Goal: find which of 11 crystals that contain oxygen has a density of 6.7 g/cm³, within 0.2 g/cm³. Candidates are calculated one at a time with MACE-MPA-0+D3(BJ) in MACE.

The mean atomic mass of each candidate is already known:

```
candidate          mean atomic mass (u)
CsCdN3O6 (R3)                     34.85
Al2Ge4O11 (P-1)                   30.62
BaTiSO2 (Pmm2)                    49.85
LaAlSi2O7 (C2)                    30.37
HfSnO4 (P2_1/m)                   60.20
MgZnO2 (P-4m2)                    30.42
ZnIn4CdO8 (F-43m)                 54.65
AlGaP2O8 (C2)                     23.89
Zn3H4O5 (P-3m1)                   23.35
HgO (P3_221)                     108.29
SiSn3O8 (C2/m)                    42.68
```

Among crystals that contain oxygen, a higher mean atomic mass has mostly gone with a higher density in earlier results, and the choice follows this.

The first calculation, for Al2Ge4O11, gives 3.6 g/cm³.

Too low. We move to a higher mean atomic mass and take HfSnO4 (60.20 u), which gives 8.7 g/cm³.

The last two results, joined by a straight line, point to a mean atomic mass near 48.60 u. Among those left, BaTiSO2 at 49.85 u is closest, and it gives 4.7 g/cm³.

A straight line through the last two results meets the target at a mean atomic mass of about 55.03 u, so we calculate ZnIn4CdO8, the nearest remaining at 54.65 u, and get 6.7 g/cm³.

With the target, 6.7 g/cm³, met, this is the crystal sought. The search ends after four runs.